**The mean nearest-neighbour distance of GeSnPb3C3 (Pm) as a function of biaxial strain in the (100) plane, with a search for a target value**

Here I determine, with PBEsol calculations in GPAW, the biaxial strain in the (100) plane at which GeSnPb3C3 (Pm) has a mean nearest-neighbour distance of 2.2970 Å within 0.0020 Å. Runs were possible only at -2, -1, 0, +1 and +2 %, so the answer is limited to these settings.

My first run is at 0 % and yields 2.3045 Å. Because stretching a crystal usually moves its atoms apart and the current value is too high, the next setting to try is -2 %. It gives 2.2882 Å.

The last two runs, joined by a straight line, point to about -0.9 %. I take -1 % as the nearest setting and obtain 2.2967 Å. This result is within the tolerance, which ends the search after three runs.